The density of states near the Fermi level of NiAuSn8 (C222) is to reach 0.426 states/eV per atom, within 0.006 states/eV per atom, by choice of the biaxial strain in the (001) plane. Runs use PBEsol in VASP. Calculations can be run at 0, +1, +2 and +3 % only.

The first run, at 0 %, gives 0.390 states/eV per atom.

Because the first run, at the end of the range, already came out too low, the search moves to the remaining side and continues with +2 %: 0.437 states/eV per atom.

The results at 0 % and +2 % bracket the target. At +1 %, between them, the result is 0.409 states/eV per atom.

No available setting gives 0.426 states/eV per atom within the tolerance. It falls between the results for +1 % and +2 %, and the closer of these is +2 %, with 0.437 states/eV per atom. Linear interpolation suggests about +1.6 %.